Finding the biaxial strain in the (001) plane that gives Zr3HfO8 (P1) a desired minimum direct gap

To find out which biaxial strain in the (001) plane gives Zr3HfO8 (P1) a minimum direct gap of 5.781 eV, within 0.020 eV, we carry out a series of HSE06@PBE calculations in GPAW 26.7.0. The crystal structures had been relaxed beforehand with PBE. Calculations are available only at the following settings: -4.5, -3, -1.5 and 0 %.

At 0 %, the first run gives 5.656 eV. The opening run was placed at the edge of the range of settings. Its result fell short of the target, which leaves only the settings on one side to explore. Moving to -3 % gives 5.960 eV. A linear estimate from the last two points puts the target near -1.2 %, so we run at -1.5 %, the closest setting, and obtain 5.776 eV. Since this agrees with 5.781 eV within the tolerance, the search is complete after three runs.

The following table gathers the runs described in this section, arranged in the order in which they were performed.

<table>
<tr><th>strain (%)</th><th>minimum direct gap (eV)</th></tr>
<tr><td>0</td><td>5.656</td></tr>
<tr><td>-3</td><td>5.960</td></tr>
<tr><td>-1.5</td><td>5.776</td></tr>
</table>